The aim of this search is to find which of 10 elemental crystals has a longitudinal speed of sound of 4.30 km/s, within 0.10 km/s. The longitudinal speed of sound is calculated for one candidate at a time with AM05 in SIESTA.

For each candidate, the mean nearest-neighbour distance has been determined in earlier calculations. These values are as follows.

| candidate | mean nearest-neighbour distance (Å) |
|---|---|
| Si (I4_1/amd) | 2.479 |
| Co (fcc) | 2.449 |
| W (bcc) | 2.733 |
| Ti (hcp) | 2.848 |
| C (diamond) | 1.543 |
| Cu (fcc) | 2.510 |
| Cr (bcc) | 2.437 |
| Fe (bcc) | 2.409 |
| Ta (bcc) | 2.841 |
| Ti (fcc) | 2.876 |

Within elemental crystals, earlier results suggest that the longitudinal speed of sound is mostly lower where the mean nearest-neighbour distance is larger. The candidates are chosen with this in mind.

The first candidate is Fe, whose longitudinal speed of sound comes out as 6.27 km/s. As the value is too high, the search moved to a larger mean nearest-neighbour distance, taking Cu (2.510 Å). The outcome was 5.25 km/s. The result lies above the target. Accordingly, W was selected, whose mean nearest-neighbour distance of 2.733 Å is larger. Its calculation yielded 5.34 km/s. The result for W moved away from the target, contrary to the rule of thumb, which indicates that mean nearest-neighbour distance is not the only factor. The search continues. Because the result is too high, a candidate with a larger mean nearest-neighbour distance followed, namely Ta with 2.841 Å. The calculated value is 4.28 km/s. As this agrees with the target of 4.30 km/s, the crystal in question is the one sought, found after four runs.